Which of these 11 crystals of space group P2_1/m reaches a mean nearest-neighbour distance of 2.578 Å (within 0.040 Å)? We check one candidate after another with PET-OMat-S calculations in UPET. Known mean atomic mass of the candidates:

| candidate | mean atomic mass (u) |
|---|---|
| Na3MnAsCO7 | 25 |
| Rb2Li2SeS | 49 |
| WMoSi4 | 65 |
| Si3Ge | 39 |
| Ni2BC | 35 |
| Al3CoNi2 | 43 |
| RuRe3 | 165 |
| PdPt2Si | 131 |
| CoNi2PtSi4 | 60 |
| Ag3SnP7 | 60 |
| LiPdPt3 | 140 |

In earlier results for crystals of space group P2_1/m, the crystals with a larger mean nearest-neighbour distance were mostly the ones with a higher mean atomic mass, so we use the mean atomic mass to guide the search.

1. We start with Al3CoNi2, which gives 2.474 Å.
2. The result is below the target, so we move to a higher mean atomic mass and try CoNi2PtSi4, at 60 u. It gives 2.317 Å.
3. The result for CoNi2PtSi4 moved away from the target, against the rule of thumb, so the mean atomic mass is not all that counts here. We carry on with the search. To bring the value up, we choose a crystal with a higher mean atomic mass, namely WMoSi4 (65 u). The result is 2.605 Å.

This is close enough to the target of 2.578 Å, so the search ends with this crystal after three runs.